This section determines the pressure at which Ni (fcc) has a mean nearest-neighbour distance of 2.4772 Å, to within 0.0020 Å, using ADP calculations in LAMMPS. Only a fixed set of settings could be run, namely 0, 3, 6 and 12 GPa.

At 0 GPa, the first calculation yielded 2.4890 Å.

The last result was too high, and because pressure usually brings the atoms closer together, the following run used 3 GPa. It returned 2.4758 Å. The result meets the target of 2.4772 Å within the tolerance, which ended the search after two runs.